### Young's modulus across crystals of four elements: finding a suitable candidate

Among 10 crystals of four elements, we want the one whose Young's modulus lies within 6 GPa of 90 GPa. We calculate the Young's modulus for one candidate at a time with PET-OMat-S+D3(BJ), using UPET. For each candidate we already have the volume per atom from previous calculations, as listed here:

| candidate | volume per atom (Å³) |
|---|---|
| ZnCd3Se3S (Amm2) | 26.20 |
| YSc2InN4 (Pmm2) | 12.41 |
| YAlIn2N4 (Ama2) | 14.76 |
| AlGa4As4P (Cm) | 22.32 |
| Mg4Zn4Te7Se (Pm) | 29.81 |
| WMoTe2Se2 (P-6m2) | 21.96 |
| Al3In3SbP5 (Cm) | 24.07 |
| CsRbPb2Cl6 (Pmn2_1) | 32.10 |
| AlB2AsP2 (Imm2) | 14.75 |
| K3Cr2CuO8 (P-3m1) | 14.63 |

For crystals of four elements, previous results indicate that the Young's modulus mostly falls as the volume per atom rises: a larger volume per atom tends to mean a lower Young's modulus. The choice of candidate follows this trend.

Starting with ZnCd3Se3S, we obtain 46 GPa. Since the value is too low, the next choice is AlGa4As4P, whose volume per atom of 22.32 Å³ is smaller. It yields 102 GPa. The last two results, joined by a straight line, indicate a volume per atom of about 23.15 Å³. The next candidate is therefore Al3In3SbP5, whose volume per atom of 24.07 Å³ is closest, and the calculation gives 89 GPa. That result is within the tolerance, so this crystal is the one sought.